Here's a search through 9 crystals of space group R3 for a Young's modulus of 142 GPa (tolerance 4 GPa). Each Young's modulus is a SevenNet-l3i5 calculation in SevenNet 0.13.0, done one candidate at a time. Earlier calculations give the following formation energy for the candidates:

```
candidate    formation energy (eV/atom)
LiTa2AgO6                         -2.33
Ti3AlO6                           -2.89
CdSbO3                            -1.21
Al2Ga5BiO12                       -1.96
Co3PtSi3Ge                        -0.48
Sc2GaInSe6                        -1.02
Lu3Al4InO12                       -3.05
Ru4Si3Ge                          -0.55
Li2PbTeO6                         -1.32
```

Earlier results for crystals of space group R3 show that a higher formation energy mostly goes with a lower Young's modulus, so that's a useful guide for picking the next candidate.

First up: CdSbO3, with a Young's modulus of 83 GPa. The value falls short, so the search moves to a lower formation energy. LiTa2AgO6, with -2.33 eV/atom, comes out at 141 GPa. It's within the tolerance, so this is the one. Total: two runs.